Target: a work function of 4.780 eV for Ga (Cmce), within 0.020 eV, reached by adjusting the thickness of a film with (010) faces. Method: r2SCAN+D3(BJ), in GPAW. Structural relaxation was not part of these runs. It had been done before, with PBEsol. Within this protocol, a run can be made at each of 7.6, 11.5, 15.3 and 19.1 Å, and at no setting outside this list.

The first run, at 11.5 Å, gives 4.652 eV. This is too low. One run does not show which way to move, so a second run is made at 15.3 Å. It gives 4.792 eV. That is within the tolerance, and no further run is needed.